# Determination of the biaxial strain in the (11-20) plane at which MoN (NiAs type) attains a specified Fermi velocity

The Fermi velocity of MoN (NiAs type) is to be brought to 6.802 ×10⁵ m/s, within 0.020 ×10⁵ m/s, by adjusting the biaxial strain in the (11-20) plane. Each run is a PBEsol calculation in GPAW 26.7.0. Runs can be performed only at -1.6, -0.8, 0, +0.8 and +1.6 %.

A first run at +1.6 % gives 6.652 ×10⁵ m/s. The search began at the end of the range. That first value was too low. So the remaining settings all lie on one side. Next comes 0 %, which gives 6.921 ×10⁵ m/s. The straight line through the two most recent results meets the target at about +0.71 %. The nearest possible setting is +0.8 %, and it gives 6.804 ×10⁵ m/s. The result meets the target within the tolerance, and the search stops here, after three runs.